**Tuning the effective electron mass of Ta2O5 (Pmmn) through the strain along [001] under uniaxial stress**

Which strain along [001] under uniaxial stress puts the effective electron mass of Ta2O5 (Pmmn) at 0.38 mₑ, allowing 0.01 mₑ either way? Runs with PBE in SIESTA provide the answer. Before these calculations, the structures had already been relaxed with PBEsol. The calculations could be run only at -3, -1.5, 0, +1.5 and +3 %.

A first run at 0 % returns 0.41 mₑ.

So far the value is too high. To learn which way to move, we also run at +1.5 %. That gives 0.47 mₑ.

Wrong direction, then. The search switches to the other side, at −1.5 %, which yields 0.40 mₑ.

Drawing a straight line through the last two results points to about −2.4 %. The closest setting we can use is −3 %. It gives 0.38 mₑ.

That counts as a match for 0.38 mₑ. The search stops after four runs.